Goal: find the share of Al replaced by Co that brings the lattice parameter a of Al (fcc) to 3.585 Å within 0.020 Å, using PET-OMat-S calculations in UPET. Only the following settings can be run: 0, 25, 75 and 100 %.

My first setting was 25 %, which gives 3.788 Å. The result lies above the target. To see which way the value moves, I made a second run at 0 %. It comes out at 4.035 Å. The change went the wrong way, so the next setting is 100 %, on the opposite side. It yields 3.516 Å. A linear estimate from the last two points puts the target near 87 %. I ran the closest setting, 75 %, and got 3.572 Å. This is close enough to the target of 3.585 Å, and the search ends after four runs.